# Searching crystals of two elements for a chosen Young's modulus

This search goes through 10 crystals of two elements, calculating one Young's modulus at a time with MACE-MPA-0 in MACE 0.3.16, until one comes within 4 GPa of 207 GPa. We start from the volume per atom of each candidate, which earlier calculations have already provided:

```
candidate   structure  volume per atom (Å³)
AlNi           P4/mmm                12.002
ZrO2         fluorite                11.436
SrCa3      Cu3Au type                45.439
InN          wurtzite                16.169
Si5Sn            P2/m                22.659
Pd3Ir          P2_1/m                15.035
Ni5Pd2           Immm                12.288
CoCu3            Cmcm                11.759
SiGe3           P-4m2                22.440
SiGe             Pmm2                21.707
```

The choice of candidate is guided by earlier results for crystals of two elements, in which a larger volume per atom mostly came with a lower Young's modulus.

For Si5Sn, the first candidate, the calculated Young's modulus is 97 GPa. That is too low. Moving to a smaller volume per atom, we take ZrO2, whose volume per atom is 11.436 Å³. Its result is 220 GPa. From a linear estimate, a volume per atom of about 12.622 Å³ should hit the target. Of the remaining crystals, Ni5Pd2 is closest at 12.288 Å³, and its result is 205 GPa. That is close enough to 207 GPa, and the search among the crystals is complete.